# Finding the thickness of a film with (001) faces that gives BeO (P4_2/mnm) a chosen electron affinity

In this example, the question is at which thickness of a film with (001) faces the electron affinity of BeO (P4_2/mnm) reaches 0.46 eV, within 0.02 eV. To answer it, we run calculations with RPBE+D3 in GPAW. One detail to keep in mind is that the crystal structures were relaxed with PBEsol before these calculations were made. Before you choose, check which settings are available. The calculations exist only for 4, 6.7, 9.4 and 12.1 Å.

To begin, a run at 6.7 Å yields 0.58 eV.

Since the result is too high and a single run cannot show the direction, we try 12.1 Å next, which gives 0.46 eV.

Here the result matches the target of 0.46 eV within the tolerance, and the search ends.